### Matching a target volume per atom among crystals of space group Cm

The search covers 11 crystals of space group Cm. The goal is a volume per atom of 24.03 Å³, within 0.70 Å³. Each candidate is calculated in turn with HSE06 in VASP. The candidates and their known mean atomic mass are as follows:

| candidate | mean atomic mass (u) |
|---|---|
| Ag2HgSiTe3S | 107.4 |
| Ge4Te3Se | 94.0 |
| Mg5TeSeS3 | 42.4 |
| Cu2HgSiTe3S | 96.3 |
| MgNbVO6 | 29.3 |
| Na2TiZnSe3S | 53.5 |
| Au2HgSiTe3S | 129.7 |
| MgVSbO6 | 32.6 |
| Al4Sb2AsP | 57.2 |
| Ga4Te2Se3S | 80.3 |
| Li2HgSiTe3S | 82.2 |

Earlier results for crystals of space group Cm show that a higher mean atomic mass mostly goes with a larger volume per atom. This guides the choice among the candidates.

The search starts with Al4Sb2AsP. The result is 25.20 Å³. The result lies above the target. Next is Mg5TeSeS3, with a lower mean atomic mass of 42.4 u. It gives 19.77 Å³. A linear estimate from the last two results gives a mean atomic mass of about 54.0 u. The nearest remaining candidate is Na2TiZnSe3S, with 53.5 u. Its result is 24.47 Å³. This crystal matches the target. The search ends after three runs.